### What pressure gives CaF2 (fluorite) the lattice parameter a we are after

Our target is a lattice parameter a of 5.3078 Å for CaF2 (fluorite), within 0.0070 Å, and the setting to vary is the pressure. Each run is an r2SCAN calculation in VASP. Any answer has to come from a short list, since runs are available at 0, 2, 4 and 8 GPa and nowhere in between.

The first run, at 2 GPa, gives 5.4065 Å. Because pressure usually shortens the lattice parameters, a value that is too high points towards 4 GPa. Running that setting yields 5.3723 Å. A linear estimate from the last two runs points to roughly 7.8 GPa, so the next run is at 8 GPa, the nearest available, giving 5.3119 Å. That lies within the tolerance, and no further runs are needed.

Here, for completeness, are all the calculations in the order they were done.

```
pressure (GPa),a (Å)
2,5.4065
4,5.3723
8,5.3119
```